Search among crystals of four elements for a given formation energy

The question is which of 12 crystals of four elements reaches a formation energy of -1.769 eV/atom, with a tolerance of 0.080 eV/atom. Candidates are calculated individually with PBEsol in VASP 6.6.1.

The table lists the mean nearest-neighbour distance of each candidate, taken from earlier calculations.

```
candidate	structure	mean nearest-neighbour distance (Å)
Al2GaInSe6	P-6m2	2.58
Sr2FeSnO6	P4/mmm	2.07
Mg3ZnSi4N8	P1	1.82
TaWSi3Ge	Amm2	2.65
KLi4NbO5	P-1	1.98
InAg3Au3Sn	P-6m2	2.90
Ta3NbRu4Sb4	P-43m	2.65
NaMgBO3	C2/c	1.68
ScPb2SbO6	P4/mmm	2.16
ScV2AgO6	I-42m	1.99
Hf2TiNbO8	P1	2.03
Al3AsPN	Imm2	2.18
```

In earlier results for crystals of four elements, the mean nearest-neighbour distance and the formation energy mostly rise together: a larger mean nearest-neighbour distance comes with a higher formation energy. This is used to select candidates.

InAg3Au3Sn is calculated first and gives -0.089 eV/atom. To bring the value down, ScPb2SbO6 is calculated next, with a smaller mean nearest-neighbour distance of 2.16 Å. It yields -1.910 eV/atom. Joining the two most recent results by a straight line indicates a mean nearest-neighbour distance of about 2.22 Å. Among those left, Al3AsPN (2.18 Å) lies nearest and gives -0.578 eV/atom. Result of the search: no match. To meet the target of -1.769 eV/atom, the wanted crystal should have a mean nearest-neighbour distance between 2.16 Å and 2.18 Å, judging from the computed values and the rule used to choose candidates. No untried candidate lies in this range. The best result was -1.910 eV/atom, for ScPb2SbO6.